Locating a target formation energy among crystals that contain aluminium

A formation energy of -0.30 eV/atom, to within 0.02 eV/atom, is the aim of a search among 10 crystals that contain aluminium. Candidates are calculated one at a time with LDA in SIESTA. For each candidate, the mean nearest-neighbour distance from earlier calculations is shown in the table.

| candidate | structure | mean nearest-neighbour distance (Å) |
|---|---|---|
| Al3SbAsP | P3m1 | 2.440 |
| AlGa2InP4 | Cm | 2.368 |
| HfNbAlC | P-3m1 | 2.360 |
| NbAl | R-3m | 2.857 |
| ZrTaAlC | P3m1 | 2.368 |
| TiAl5 | P-3m1 | 2.781 |
| AlGa2SbAs2 | I-4m2 | 2.491 |
| AlCuRu2 | I-4m2 | 2.604 |
| Al4NiCu | C2/m | 2.568 |
| Al2Ga2InSb5 | Cm | 2.658 |

It is known from earlier results for crystals that contain aluminium that the formation energy is mostly higher when the mean nearest-neighbour distance is larger. The search is directed accordingly.

A formation energy of -0.13 eV/atom is obtained for the first candidate, Al2Ga2InSb5.

The value lies above the target. The next candidate, AlGa2SbAs2, has a smaller mean nearest-neighbour distance (2.491 Å) and yields -0.29 eV/atom.

This crystal is therefore the one sought, and the search is ended.